The question is which biaxial strain in the (001) plane brings the mean nearest-neighbour distance of Nb3Ni4WSi4 (Pm) to 2.365 Å, within 0.002 Å. Each run uses PBEsol in VASP 6.6.1. The search is limited to runs at -2.4, -1.6, -0.8 and 0 %.

At 0 %, the result is 2.383 Å. So far the result is too high, and stretching a crystal usually moves its atoms apart. The search therefore moves to -0.8 %: 2.379 Å.

Right direction, too short a step. The next run, at -1.6 %, gives 2.372 Å. The last two runs, joined by a straight line, point to about -2.40 %. -2.4 % is the closest available and gives 2.360 Å. No setting meets the target of 2.365 Å. It lies between the results of the neighbouring settings -2.4 % and -1.6 %, but neither is within tolerance. The closest is -2.4 %, at 2.360 Å. A straight line between the two results reaches the target at about -2.07 %.